This page records a search for the pressure that brings the density of LaLuO3 (R-3c) to 8.786 g/cm³ (tolerance 0.040 g/cm³), using MACE-MPA-0 in MACE 0.3.16. Runs are possible at 0, 4, 8, 12 and 16 GPa and at no other settings.

Starting at 0 GPa, I get 8.146 g/cm³.

The result so far is too low. Since pressure raises the density, I moved to 4 GPa, which gives 8.380 g/cm³.

By a straight line through the two latest results the target lies at about 10.9 GPa. At 12 GPa, the closest available, I get 8.794 g/cm³.

That is close enough to 8.786 g/cm³, so I ended the search here.

Below is the full list of runs, in the same order as I carried them out.

| pressure (GPa) | density (g/cm³) |
|---|---|
| 0 | 8.146 |
| 4 | 8.380 |
| 12 | 8.794 |